The task here is to find the pressure that brings the lattice parameter c of NiPd2PtSi4 (Pm) to 5.858 Å, with a tolerance of 0.003 Å. The answer comes from calculations with PBEsol using VASP 6.6.1. Calculations are available only at the following settings: 0, 1.5, 3, 4.5 and 6 GPa.

A first run at 0 GPa yields 5.907 Å. The value so far is too high. Since pressure usually shortens the lattice parameters, the next setting should lie on the side this indicates, so we try 1.5 GPa. It gives 5.890 Å. From a straight line through the two most recent results, the target lies at about 4.3 GPa. So the next run is at 4.5 GPa, the nearest available setting. It gives 5.860 Å. The search therefore ends after three runs, since the result is within the tolerance.